Calculations with PBEsol+D3 in SIESTA 5.4.2 were used to determine the pressure at which the mean nearest-neighbour distance of Ga2TeSe (P-6m2) reaches 2.5015 Å, within 0.0020 Å. No settings other than 0, 1, 2, 3 and 4 GPa were considered in the calculations.

The first run, at 2 GPa, gives 2.4803 Å. The next run used 1 GPa, which gave 2.4912 Å. This setting was chosen on the side indicated by physics, since pressure usually brings the atoms closer together and the preceding value was too low. The target is estimated at about 0.1 GPa by a straight line through the two latest runs. The nearest setting that can be used is 0 GPa, and it gives 2.5026 Å. This value lies within the tolerance, so the search was concluded after three runs.

For reference, all runs are collected below in the order in which they were performed.

| pressure (GPa) | mean nearest-neighbour distance (Å) |
|---|---|
| 2 | 2.4803 |
| 1 | 2.4912 |
| 0 | 2.5026 |